### Search for a target extinction coefficient at 589 nm among crystals that contain selenium

Which of 13 crystals that contain selenium has an extinction coefficient at 589 nm of 2.289, within 0.090? To answer this, the extinction coefficient at 589 nm is computed with r2SCAN, using VASP 6.6.1, for one candidate at a time. For each candidate, the minimum direct gap has already been calculated. These values are given in the table that follows.

| candidate | structure | minimum direct gap (eV) |
|---|---|---|
| MgSe | rock salt | 3.4 |
| Mg3ZnSe4 | P-43m | 2.8 |
| MgSe | zinc blende | 3.3 |
| CuAgHgSiSe4 | I-4 | 0.2 |
| LaSeO | Cmce | 1.7 |
| MgGe2SeS2 | I4/mmm | 0.7 |
| CuSeCN | P6_3mc | 2.2 |
| Pb3Te2Se | I4/mmm | 0.7 |
| CdCu2SiSe4 | I-42m | 0.7 |
| MgCuAgSiSe4 | I-4 | 1.1 |
| Li2AlGaSe4 | I-4 | 3.2 |
| CuBSe2 | I-42d | 1.7 |
| ZnCuAgSiSe4 | I-4 | 0.7 |

Among crystals that contain selenium, a larger minimum direct gap has mostly gone with a lower extinction coefficient at 589 nm in earlier results, and the search makes use of this.

1. The first candidate is CuBSe2, whose extinction coefficient at 589 nm comes out as 0.002.
2. Because the last result is too low, the search moves to a crystal with a smaller minimum direct gap, namely MgGe2SeS2 (0.7 eV). The result is 2.303.

This crystal meets the target of 2.289 within the tolerance, and the search ends after two runs.